For TaVC2 (P-6), a volume per atom of 10.80 Å³ is targeted, with a tolerance of 0.02 Å³. The share of V replaced by Cr is varied, and each setting is calculated with PBE in VASP. Each calculation must use one of the settings 0, 33.3, 66.7 and 100 %. Settings outside this list are not available.

The search begins at 33.3 %, which gives 10.95 Å³. The value exceeds the target. A second setting, 100 %, is tried to see how the result responds. It gives 10.64 Å³. A straight line through the last two runs reaches the target at about 66 %. The nearest available setting is 66.7 %, which gives 10.80 Å³. The target was 10.80 Å³, and this result lies within the tolerance. The search therefore ends.

The table below lists every run described above, in the order in which it was made.

```
share replaced (%)  volume per atom (Å³)
33.3                               10.95
100                                10.64
66.7                               10.80
```